Matching the formation energy to a target across crystals that contain titanium

Task: among 14 crystals that contain titanium, find one with a formation energy of −0.98 eV/atom ± 0.10 eV/atom. Each candidate is calculated separately with r2SCAN+rVV10 in VASP. For every candidate, the mean nearest-neighbour distance is already available from previous calculations and is listed below.

| candidate | mean nearest-neighbour distance (Å) |
|---|---|
| TiV2S6 (P-31m) | 2.3723 |
| TiWGe (R3m) | 2.7513 |
| TiNbRu2 (Heusler) | 2.6990 |
| Ti3Pt3Si2Ge (P-62m) | 2.4983 |
| TiNb2Si2 (P4/mbm) | 2.5143 |
| TiRh7 (Fm-3m) | 2.6898 |
| TiMo3Se8 (Imm2) | 2.5316 |
| TiSnTe4 (P3m1) | 2.8624 |
| Ti3Cu (Cu3Au type) | 2.7932 |
| Ba2ZrTiO6 (P4/mmm) | 2.1816 |
| Ba2HfTiO6 (P4/mmm) | 2.1774 |
| HfTiSiGe (Pmmm) | 2.6230 |
| TiMo3 (Fm-3m) | 2.7220 |
| PbTiO3 (P4mm) | 2.0110 |

Among crystals that contain titanium, a larger mean nearest-neighbour distance has mostly gone with a higher formation energy in earlier results, and the search uses this.

The first candidate is TiNbRu2, with a formation energy of −0.51 eV/atom. Too high, so next comes a crystal with a smaller mean nearest-neighbour distance: HfTiSiGe, at 2.6230 Å. It gives −0.48 eV/atom. Against the rule of thumb, the value for HfTiSiGe is further from the target. The mean nearest-neighbour distance is clearly not the whole story. Since that is too high, TiNb2Si2, with a smaller mean nearest-neighbour distance of 2.5143 Å, is next. Result: −0.83 eV/atom. From the last two results, a linear estimate puts the target near a mean nearest-neighbour distance of 2.4677 Å. The next candidate is therefore Ti3Pt3Si2Ge, with 2.4983 Å. It gives −0.97 eV/atom. It meets the target −0.98 eV/atom, and the search ends with this crystal.